A search was undertaken among 12 crystals that contain calcium for a band gap of 4.871 eV, within 0.200 eV. Candidates are treated individually, with PBE+D3(BJ) in the unnamed code.

For each candidate, the mean nearest-neighbour distance has been determined in earlier calculations. These values are as follows.

```
candidate      structure  mean nearest-neighbour distance (Å)
Sr2CaZn2Sb2O8     I4/mmm                               2.1375
CaI2           CdI2 type                               3.1188
Ca2BrCl3            P3m1                               2.7679
Ca2CuBr2O2        I4/mmm                               2.3803
CaCdI4              P2/m                               3.0367
CaCl2          CdI2 type                               2.7413
Sr2CaFe2Sb2O8     I4/mmm                               2.1070
CaCl2               R-3m                               2.7450
CaHgH3F             Amm2                               2.0153
CaTe3N               R-3                               2.2871
CaBiS2F           P4/nmm                               2.5104
CaPTe3               R-3                               2.5617
```

For crystals that contain calcium, a larger mean nearest-neighbour distance has mostly been accompanied by a larger band gap in earlier results. This relation is used to direct the search.

The search started from CaHgH3F, for which the calculated band gap is 0.000 eV. Because the result is too low, a candidate with a larger mean nearest-neighbour distance followed, namely Ca2BrCl3 with 2.7679 Å. The calculated value is 4.957 eV. As this agrees with the target of 4.871 eV, the crystal in question is the one sought, found after two runs.